The task is to find, among 10 crystals of space group P4/mmm, one whose density is 7.93 g/cm³, within 0.20 g/cm³. I calculate candidates one by one with SevenNet-l3i5 in SevenNet 0.13.0.

Each candidate's mean atomic mass, already known beforehand, is in the table below.

| candidate | mean atomic mass (u) |
|---|---|
| RbKBr2 | 71.1 |
| LaTiTeO2 | 69.3 |
| TlBiSeO | 127.1 |
| YAlF6 | 28.7 |
| SrAl2PbO6 | 44.5 |
| Ti2RuMo | 73.2 |
| Ca2TiRuO6 | 32.5 |
| Ba2ZrMnO6 | 51.7 |
| CaRuTeO2 | 60.1 |
| BaNb2PbO6 | 62.6 |

Earlier results for crystals of space group P4/mmm show that those with a higher mean atomic mass mostly have a higher density, and I use that to guide the choice.

For LaTiTeO2, the first candidate, the density comes out at 6.08 g/cm³. That is too low, so I take a crystal with a higher mean atomic mass next: Ti2RuMo, whose mean atomic mass is 73.2 u. It gives 8.02 g/cm³. That is within the tolerance, so this is the crystal the search was for.